Which of 10 crystals that contain germanium has a Young's modulus of 207.76 GPa, within 7.00 GPa? The Young's modulus is calculated with SevenNet-0 in SevenNet, one candidate at a time. For each candidate, the volume per atom is already known from previous calculations. The table lists these values.

| candidate | structure | volume per atom (Å³) |
|---|---|---|
| LuTaSiGeO8 | I-4m2 | 11.5 |
| SiGeSn2 | Pm | 28.8 |
| TiNbGe4 | F222 | 16.4 |
| InGe | zinc blende | 30.3 |
| CoNi2Ge6 | P-3m1 | 15.6 |
| CoGe | P2_13 | 12.6 |
| Si7GeC8 | R3m | 10.7 |
| In2Pd3Ge | R-3m | 17.8 |
| LaTaSiGeO8 | I-4m2 | 12.6 |
| Ti3Co2PdGe3 | Amm2 | 14.4 |

The search relies on a trend seen in earlier results for crystals that contain germanium. Those with a larger volume per atom mostly have a lower Young's modulus. The search starts with Si7GeC8, which gives 294.58 GPa. The value lies above the target, so the next candidate needs a larger volume per atom. In2Pd3Ge, with 17.8 Å³, gives 44.00 GPa. That is too low, so the next candidate has a smaller volume per atom: LuTaSiGeO8, with 11.5 Å³. It gives 207.37 GPa. This crystal is the one that was looked for, and the search ends after three runs.